# Finding the share of Ru replaced by Pd that gives RuSi (CsCl type) a chosen lattice parameter a

The task is to find the share of Ru replaced by Pd at which RuSi (CsCl type) has a lattice parameter a of 2.920 Å, within 0.001 Å, using PBEsol in VASP. Calculations are available only at 0, 3.12, 6.25 and 12.5 %.

A first run at 3.12 % yields 2.914 Å. The value is too low. With one run the direction is unknown, so a second is made at 0 %, giving 2.910 Å. The last two runs, joined by a straight line, point to about 7.8 %. At 6.25 %, the nearest available setting, the value is 2.919 Å. The result is within the tolerance, and no further run is needed.

The complete set of runs, in chronological order, is given in the table.

```
share replaced (%)  a (Å)
3.12                2.914
0                   2.910
6.25                2.919
```